The question is which of 11 crystals that contain tantalum has a density of 16.866 g/cm³, within 0.200 g/cm³. I calculate the density with PET-OMat-S in UPET, one candidate at a time. Known values of the mean atomic mass for all candidates:

```
candidate,mean atomic mass (u)
Hf3TaSiGe (Ama2),136.19
TaNbB2 (P4/mmm),73.87
BaSrTa2O6 (P4/mmm),68.28
TaAlNiRu (P4mm),91.92
TaGe (I4_1md),126.79
TaFe2B4 (Immm),47.98
TaRu2 (cubic Laves),127.70
TaWSi2C4 (P3m1),58.63
TiTa4Mo5 (P4/mmm),125.14
Ta8NiPt3 (P422),174.29
ZrHf4Ta3Si8 (Pmm2),98.29
```

My choice follows a trend from earlier results for crystals that contain tantalum: a higher mean atomic mass mostly means a higher density.

I began with TaWSi2C4. Its density comes out as 8.077 g/cm³.

The value lies below the target, which points to a higher mean atomic mass. The next candidate is Hf3TaSiGe, with 136.19 u, and it yields 12.316 g/cm³.

That is too low, so the next candidate should have a higher mean atomic mass. I chose Ta8NiPt3, whose mean atomic mass is 174.29 u. It gives 16.784 g/cm³.

This is the crystal I was looking for, so the search ends here.